Searching for a wanted volume per atom across crystals of space group P2_1 that contain silicon

We have 11 crystals of space group P2_1 that contain silicon, and we want to find one with a volume per atom of 10.735 Å³, within 0.200 Å³. The volume per atom is calculated with PBEsol in VASP, one candidate at a time. For each candidate, the mean atomic mass is already available. The table below lists it.

| candidate | mean atomic mass (u) |
|---|---|
| Pt2SiGe | 122.7 |
| SiCO4 | 17.3 |
| Pd2SiGe | 78.4 |
| SiSn | 73.4 |
| Pd4Si3Ge | 72.8 |
| NiRuSiGe | 65.1 |
| Pt4Si3Ge | 117.2 |
| CoNiSi2 | 43.4 |
| NiMoSi2 | 52.7 |
| FeCoSi2 | 42.7 |
| Ni4Si3Ge | 49.0 |

When we choose among the candidates, a pattern from earlier results helps. In crystals of space group P2_1 that contain silicon, those with a higher mean atomic mass mostly also have a larger volume per atom.

First we take Pd4Si3Ge, for which the volume per atom is 14.860 Å³.

The result is above the target. Moving to a lower mean atomic mass leads to FeCoSi2, whose mean atomic mass is 42.7 u. The calculation gives 10.690 Å³.

This falls within the tolerance, so the search is complete after two runs, and this crystal is our answer.